Runs with PBE in VASP determine the thickness of a film with (11-20) faces at which CdHgS2 (R3m) has a band gap of 0.97 eV, within 0.03 eV. Only the settings 4.2, 6.3, 8.4 and 10.5 Å are available for this search.

The search begins at 4.2 Å, which yields 1.62 eV. The first result, from a setting at the end of the range, lies above the target. The remaining settings all lie on one side, and the search picks 6.3 Å from them. This run returns 1.30 eV.

The value moved toward the target without reaching it. A run further on, at 8.4 Å, gives 1.15 eV. The step went the right way and stopped short, so the run at 10.5 Å, further along, follows and gives 0.97 eV. With this result inside the tolerance, the search concludes after four runs.

The following table gives all runs in the order in which they were made.

| thickness (Å) | band gap (eV) |
|---|---|
| 4.2 | 1.62 |
| 6.3 | 1.30 |
| 8.4 | 1.15 |
| 10.5 | 0.97 |